Looking for the biaxial strain in the (001) plane that puts the volume per atom of Na2PtH4 (I4/mmm) at 13.15 Å³ to within 0.03 Å³, using PET-OMAD-S calculations in UPET. The available settings are limited to -1, 0, +1 and +2 %, and the answer must be sought among these.

First run at 0 %: 12.79 Å³.

+2 % is the next setting to try, since the current value is too low and stretching a crystal usually gives it more volume. It comes out at 13.15 Å³. This falls within the tolerance of the target, and the search ends after two runs.